The question is which of 16 crystals of space group R3m has a shear modulus of 69.8 GPa, to within 2.0 GPa. The shear modulus is calculated for one candidate at a time with LAMMPS 22 Jul 2025 at the EAM level.

Previous calculations provide the mean nearest-neighbour distance for all of the candidates. These values are given below.

```
candidate    mean nearest-neighbour distance (Å)
TiAl2Ag                                    2.879
Ti2TaCo8W                                  2.527
Cu4Ag3Pt                                   2.621
Co2Ni3Cu2                                  2.496
Co2Cu4Pt                                   2.538
AlCu3Ag                                    2.655
Fe2CoNi2Pt3                                2.535
Fe2NiPt                                    2.528
Ni2Cu4Pt                                   2.529
CoNi2Pd                                    2.513
Co2CuAg                                    2.538
CoNi3Ag4                                   2.659
CoNi2Pt2                                   2.545
Fe2Co2Pd                                   2.532
FeCo2Pd2                                   2.558
Fe2Co2Ni                                   2.511
```

In earlier results for crystals of space group R3m, the mean nearest-neighbour distances and shear moduli have mostly moved in opposite directions, a larger mean nearest-neighbour distance usually meaning a lower shear modulus. The selection follows this pattern. Starting with Ni2Cu4Pt, one obtains a shear modulus of 54.8 GPa. The value lies below the target, and Co2Ni3Cu2, whose mean nearest-neighbour distance of 2.496 Å is smaller, is tried next. The result is 70.6 GPa. The result agrees with the target of 69.8 GPa to within the tolerance, so this crystal is the one required.